# Searching crystals that contain magnesium for a target elastic constant C11

We search 12 crystals that contain magnesium for one with an elastic constant C11 of 326.55 GPa, within 10.00 GPa, and calculate each candidate in turn with SevenNet-l3i5+D3(BJ) in SevenNet 0.13.0.

Earlier calculations give the formation energy for every candidate, as the following table shows.

| candidate | structure | formation energy (eV/atom) |
|---|---|---|
| Li2MgSb2O7 | I4/mmm | -1.74 |
| MgCdSn2O6 | R3 | -1.84 |
| Mg2TiGeO6 | R3 | -2.60 |
| MgTiO3 | cubic perovskite | -2.56 |
| MgHgTeSe | R3m | -0.52 |
| MgCd4O5 | R3m | -1.31 |
| Mg2PBr | R3m | -0.83 |
| MgZn2Cd3Te6 | P3m1 | -0.43 |
| Mg2GeO4 | P-3m1 | -2.37 |
| MgGeO3 | P4mm | -1.95 |
| Mg2SiCO6 | R32 | -2.30 |
| MgZn3HgS5 | R3m | -0.84 |

Among crystals that contain magnesium, a higher formation energy mostly goes with a lower elastic constant C11, according to earlier results. This guides which candidate we try.

For Mg2SiCO6, the first candidate, we get 175.16 GPa.

Since the value is too low, we try Mg2TiGeO6, which has a lower formation energy (-2.60 eV/atom). It gives 325.01 GPa.

Mg2TiGeO6 meets the target with 325.01 GPa, after two runs.